This search covers 9 crystals that contain arsenic and targets a density of 3.6 g/cm³ within 0.1 g/cm³. The density is calculated for each candidate in turn, with PET-MAD-S 1.6 in UPET.

The candidates and their known mean atomic mass are as follows.

```
candidate,mean atomic mass (u)
Al3Ga3As2P4 (Cm),47
Ca2As2O7 (C2/m),31
ScGaAs2 (P3m1),66
Ca3Hg3AsP2 (P-62m),95
In5AsP4 (Imm2),77
MgIn2SnAs4 (P1),84
GaSbAsP (R3m),74
Ga2AsN3 (R3),43
Al5InSbAs3P2 (Cm),55
```

We are guided by a trend from earlier results for crystals that contain arsenic: a higher mean atomic mass mostly comes with a higher density. Our first calculation, for Ga2AsN3, yields 5.7 g/cm³. To bring the value down, the search moves to a lower mean atomic mass and takes Ca2As2O7 (31 u), which gives 3.6 g/cm³. With 3.6 g/cm³, Ca2As2O7 reaches the target of 3.6 g/cm³. The search took two runs.